# Locating the strain along [0001] under uniaxial stress that yields a desired density for HfNbAlC (P-3m1)

Using VASP with r2SCAN, we search for the strain along [0001] under uniaxial stress that brings the density of HfNbAlC (P-3m1) to 8.17 g/cm³ within 0.01 g/cm³. Only the settings -1.5, 0, +1.5 and +3 % are admissible for the calculations.

We start at −1.5 % and obtain 8.38 g/cm³. 0 % is chosen next because the value is too high and stretching a crystal usually lowers its density. This run gives 8.31 g/cm³. Linear estimation from the two latest runs gives about +3.0 %. The nearest available setting is +3 %, which returns 8.18 g/cm³. The result is close enough to the target of 8.17 g/cm³, so no further runs are needed.

The runs, in the order carried out, are collected in the following table.

```
strain (%)  density (g/cm³)
−1.5                   8.38
0                      8.31
3                      8.18
```